## Which share of Sb replaced by Cd gives Sb2S3 (sheet) the film height we want

The question is at which share of Sb replaced by Cd the film height of Sb2S3 (sheet) reaches 5.040 Å, within 0.010 Å. I answered it with PET-OMat-S calculations in UPET. The settings available to me are 0, 8.33, 12.5 and 25 %, and nothing in between.

I started at 0 %. That gives 4.902 Å. My first run sat at the very end of the available settings. Its value came out too low. So the search can only move in one direction. I ran 8.33 % next. The result is 5.034 Å. This one is within the tolerance. The search is finished.